Here the question is at which pressure the minimum direct gap of Mg2Sn (antifluorite) comes to 2.18 eV (within 0.03 eV). Calculations with r2SCAN in GPAW provide the answer. Runs are available at 0, 1.5, 3, 4.5 and 6 GPa and at no other settings.

Beginning at 0 GPa, we find 2.04 eV.

Because the first run was already at a limit of the range and came out too low, the remaining choices all fall on one side. 1.5 GPa was next in line and produced 2.18 eV. This meets the target of 2.18 eV within the tolerance, which concludes the search.